### Screening of crystals that contain arsenic by effective electron mass

Among 10 crystals that contain arsenic, one with an effective electron mass of 0.20 mₑ, within 0.01 mₑ, was sought. Each candidate was calculated in turn with r2SCAN in GPAW 26.7.0.

Values of the minimum direct gap from earlier calculations are given below for all candidates.

| candidate | structure | minimum direct gap (eV) |
|---|---|---|
| Tl3AsS3 | R3m | 1.4 |
| B3SbAs2 | Imm2 | 1.6 |
| Ca2AsI | P3m1 | 2.5 |
| MgZnSi2As4 | I-4 | 1.5 |
| Ga5In2As7 | Cm | 0.6 |
| BaAs | P-6m2 | 1.1 |
| AlGa4As5 | R3m | 1.1 |
| Al6AsP5 | C222 | 1.9 |
| ZnSiAsP | Cc | 1.4 |
| Al2AsP | R3m | 2.6 |

Previous results for crystals that contain arsenic indicated that the effective electron mass mostly rose with the minimum direct gap, those with a larger minimum direct gap having a larger effective electron mass. The search followed this.

B3SbAs2 came first and gave an effective electron mass of 0.29 mₑ.

The result was too high. Next came Tl3AsS3, with a smaller minimum direct gap of 1.4 eV, which gave 0.43 mₑ.

With Tl3AsS3, the result moved away from the target despite its minimum direct gap. The rule of thumb did not hold here, and the search went on. Since the value exceeded the target, Ga5In2As7, with its smaller minimum direct gap of 0.6 eV, was taken next, giving 0.04 mₑ.

This was too low, so a crystal with a larger minimum direct gap came next: BaAs, whose minimum direct gap was 1.1 eV. It gave 0.20 mₑ.

The crystal sought had been found, after four runs.